For GaInCu2O4 (P-3m1), which share of Ga replaced by Al brings the density to 5.644 g/cm³, within 0.020 g/cm³? Each trial is a BLYP calculation in SIESTA. The available settings are 0, 33.3, 66.7 and 100 %. There are no runs at any other setting.

At 0 %, the result is 5.764 g/cm³. Too high at an extreme setting means the search can only move one way. The next run uses 66.7 % and returns 5.514 g/cm³.

On a straight line through the last two results, the target sits at about 32 %. At 33.3 %, the nearest setting, we get 5.641 g/cm³. That is within the tolerance, so the search stops here.